The task in this exercise is to find the biaxial strain in the (001) plane that brings the volume per atom of Zr2Si (I4/mcm) to 20.82 Å³, to within 0.06 Å³, using PET-MAD-S 1.6 as implemented in UPET. Calculations are available only at the following settings: 0, +1.5, +3 and +4.5 %.

We begin at 0 % and obtain 19.58 Å³. The value so far is too low. Because stretching a crystal usually gives it more volume, the next setting should lie on the side this indicates, so we try +3 %. It gives 20.41 Å³. Drawing a straight line through the last two points gives an estimate of about +4.5 %. We run the nearest setting, +4.5 %, and get 20.85 Å³. Here the result meets the target within the tolerance, and the search is complete after three runs.